For Bi5SbS9 (single layer), the biaxial strain in its plane is sought at which the minimum direct gap equals 0.884 eV to within 0.010 eV. Each run uses PBE in CP2K. The available settings are limited to 0, +1, +2 and +3 %.

At 0 %, the first run yields 1.151 eV. With the extreme setting already giving too high a value, only settings in one direction are left to test. Next is +1 %, with a result of 1.053 eV. From a linear estimate through the last two points, the target lies at about +2.7 %. The run at the nearest available setting, +3 %, gives 0.890 eV. This meets the target of 0.884 eV within the tolerance, and no further runs are needed.